**Finding the pressure that gives SiO2 (rutile) a target minimum direct gap**

The question here is at which pressure the minimum direct gap of SiO2 (rutile) reaches 8.37 eV, within 0.02 eV, and we answer it with G0W0@PBEsol calculations in VASP. The crystal structures used here had been relaxed beforehand with PBEsol. Because runs can only be done at 0, 2, 4 and 8 GPa, the question has to be settled at one of these settings.

A first run at 0 GPa comes out at 8.25 eV.

Since the extreme setting we began with gave a value that was too low, the search could only proceed in one direction. Running 2 GPa next gave 8.37 eV.

This meets the tolerance, and the search is finished.